The goal is to find which of 12 crystals that contain aluminium has a shear modulus of 25 GPa, within 3 GPa. The shear modulus is calculated with PET-MAD-S 1.6 in UPET 0.3.1, one candidate at a time. Earlier calculations give the mean nearest-neighbour distance for every candidate. We collect them in the following table.

| candidate | structure | mean nearest-neighbour distance (Å) |
|---|---|---|
| Al3Rh | Cu3Au type | 2.71 |
| Al2Ga3Sb2As3 | Imm2 | 2.50 |
| AlIn3B2P6 | Cm | 2.18 |
| AlInBAs3 | Cm | 2.25 |
| ScAl2GaN4 | R3m | 2.08 |
| AlGa2InSb4 | Cm | 2.68 |
| Al3Cu | Cu3Au type | 2.74 |
| AlInBP3 | Cm | 2.16 |
| Al2HgS4 | I-4 | 2.31 |
| Nb6AlIn | Pm-3 | 2.66 |
| AlGaIn2N4 | Pm | 1.96 |
| ScAl2GaN4 | Pm | 1.92 |

The choice of candidate follows earlier results. For crystals that contain aluminium, the shear modulus mostly falls as the mean nearest-neighbour distance rises.

The first crystal to be calculated is AlIn3B2P6. It gives 49 GPa.

The last result is above the target. So I looked for a larger mean nearest-neighbour distance. Al2HgS4 has a mean nearest-neighbour distance of 2.31 Å and gives 24 GPa.

The target of 25 GPa is met within the tolerance. The search over crystals took two runs.